**Search among films with (100) faces for a set minimum direct gap**

Goal: among 16 films with (100) faces, find one with a minimum direct gap of 1.4 eV (tolerance 0.2 eV). Each candidate is calculated separately in the unnamed plane-wave code at the r2SCAN level.

Listed here: mean nearest-neighbour distance for every candidate, taken from earlier calculations.

\begin{tabular}{lrrr}
\hline
candidate & crystal structure & film & mean nearest-neighbour distance (Å) \\
\hline
NbGaO4(100) & I-4m2 & 3.8 Å & 1.8771 \\
Zn3Hg2Se5(100) & Imm2 & 6.2 Å & 2.4551 \\
Cu2GeSe2S(100) & Cmc2\_1 & 11.5 Å & 2.2781 \\
ZrO2(100) & P2\_1/c & 15.2 Å & 2.0592 \\
In2CuAsSe2(100) & I-4m2 & 8.4 Å & 2.5030 \\
TaZn2N3(100) & Cmc2\_1 & 14.6 Å & 1.9409 \\
TiO2(100) & Pbcn & 9.1 Å & 1.8377 \\
YTaO4(100) & P2\_1 & 5.1 Å & 1.9682 \\
SrCu2O3(100) & Pmmn & 8.0 Å & 1.9794 \\
AlGaO3(100) & C2/m & 11.9 Å & 1.8021 \\
ZrGeO4(100) & C2/m & 5.6 Å & 1.8711 \\
Ag2S3(100) & Fdd2 & 15.0 Å & 2.2277 \\
LiSiNO(100) & Pca2\_1 & 10.5 Å & 1.6895 \\
AlGaTeO6(100) & P-42\_1m & 6.9 Å & 1.8629 \\
SrBiIO2(100) & Cmcm & 8.8 Å & 2.4536 \\
Ta2O5(100) & Cmmm & 5.8 Å & 1.9118 \\
\hline
\end{tabular}

Guide for the choice: in earlier results for films with (100) faces, a larger mean nearest-neighbour distance mostly comes with a smaller minimum direct gap. Run 1 is ZrO2(100). Result: 4.0 eV. The result is above target. Next comes In2CuAsSe2(100), whose mean nearest-neighbour distance is larger at 2.5030 Å, and it gives 0.3 eV. By a straight-line estimate the target lies at a mean nearest-neighbour distance of about 2.3711 Å. Next is SrBiIO2(100) (2.4536 Å), the closest left: 1.4 eV. That matches. Search done after three runs.